## Adjustment of biaxial strain in the (0001) plane to reach a set mean nearest-neighbour distance for GaInSb2 (R3m)

Calculations with PET-MAD-S 1.6 in UPET were used to find at which biaxial strain in the (0001) plane the mean nearest-neighbour distance of GaInSb2 (R3m) came to 2.680 Å, within 0.001 Å. The available settings were limited to -2.4, -1.6, -0.8 and 0 %, and no runs were made at other values.

At 0 %, the starting point, the result was 2.703 Å.

The value so far was too high. Since stretching a crystal usually moves its atoms apart, the next run used -0.8 %, which gave 2.695 Å.

A linear estimate from the last two runs gave about -2.30 %, and the calculation was therefore made at -2.4 %, the nearest setting, yielding 2.681 Å.

This met the tolerance, and the search stopped after three runs.